We wanted to find the pressure at which In2SbP (R3m) had a mean nearest-neighbour distance of 2.5843 Å, give or take 0.0030 Å. For that we ran PBEsol in VASP. Only the settings 0, 1, 2, 3 and 4 GPa are admissible for the calculations.

We opened with a run at 0 GPa. It returned 2.6191 Å. At this point the value was too high. We knew that pressure usually brings the atoms closer together, so we moved to 1 GPa, which gave 2.6037 Å. From the last two runs, a linear estimate gave about 2.3 GPa. We could not run exactly there, so we took 2 GPa and got 2.5903 Å. The last change helped but fell short, so the next run went further, at 3 GPa, and gave 2.5772 Å. In the end no setting worked. The target of 2.5843 Å lay between the results for 2 GPa and 3 GPa, which were neighbours, but neither result fell within the tolerance. The closer one was 2 GPa, with 2.5903 Å. A straight line between the two results reached the target at about 2.5 GPa.